The aim is to find the pressure at which the mean nearest-neighbour distance of MgCdHF3 (Cmcm) equals 1.8341 Å, within a tolerance of 0.0030 Å. The calculations use PBEsol in VASP. The set of settings at which calculations were possible is limited to 0, 3, 6, 9 and 12 GPa.

Calculated at 9 GPa, the value is 1.8492 Å.

At this stage the result is too high. It is known that pressure usually brings the atoms closer together, and the search therefore moves to 12 GPa. This setting gives 1.8359 Å.

This lies within the tolerance around the target of 1.8341 Å, and the search ends after two runs.